## Search over biaxial strain in the (0001) plane for a target strain normal to the plane in ReMo3Se3S5 (P3m1)

This search aimed to find the biaxial strain in the (0001) plane that brings the strain normal to the plane of ReMo3Se3S5 (P3m1) to −0.3 %, within 0.1 %. All runs used PBE+D3(BJ) in the unnamed code. Only the settings -1.6, -0.8, +0.8 and +1.6 % were available for the runs.

Starting at +1.6 %, we obtained −0.6 %. Because a crystal that is stretched in a plane usually gets thinner across it and the last result was too low, the next setting followed directly: +0.8 %. Its run gave −0.3 %. This was close enough to −0.3 %, which ended the search after two runs.